Suppose we need the band gap of CaTiO3 (I4/mcm) to be 3.768 eV, within 0.007 eV. Calculations with HSE06 in VASP tell us which strain along [100] under uniaxial stress achieves this. Calculations are available only at the following settings: 0, +0.8, +1.6 and +2.4 %.

A first calculation at 0 % yields 3.816 eV. Starting at the limit of the range, the first run gave too high a value. The remaining settings all lie on one side of it. Of these, +0.8 % comes next. Its run gives 3.783 eV. We are closer but not there yet, so the next run goes further, to +1.6 %. It yields 3.750 eV. No available setting reaches the target of 3.768 eV within the tolerance. The neighbouring settings +0.8 % and +1.6 % give results on either side of the target, but both fall outside it. The closest is +0.8 %, with 3.783 eV. A straight line between the two results would reach the target at about +1.16 %.

The table below lists every run described above, in the order in which it was carried out.

| strain (%) | band gap (eV) |
|---|---|
| 0 | 3.816 |
| 0.8 | 3.783 |
| 1.6 | 3.750 |